I had 9 crystals of three elements and wanted one with a transverse speed of sound of 2.867 km/s, give or take 0.060 km/s. Using LDA in GPAW, I calculated the transverse speed of sound for one candidate after another.

Here is the mean atomic mass of each candidate, known in advance:

```
candidate         structure  mean atomic mass (u)
Be2CdS3               I-4m2                  37.8
ScPtSb         half-Heusler                 120.6
BaZrO3     cubic perovskite                  55.3
Ca3SbN                Pm-3m                  51.2
TiTaC2               P4/mmm                  63.2
Mg3ZnSe4             P4/mmm                  56.8
In4SbP3               I-42m                  84.2
TaFeSb         half-Heusler                 119.5
TiAlCu                 I4mm                  46.1
```

To pick the next candidate, I leaned on a pattern seen in earlier results for crystals of three elements: where the mean atomic mass is higher, the transverse speed of sound is mostly lower.

1. I started with ScPtSb, which gives 2.490 km/s.
2. The value is too low, so the next candidate has a lower mean atomic mass: TaFeSb, at 119.5 u, giving 2.902 km/s.

That meets the target of 2.867 km/s, so this crystal is the one.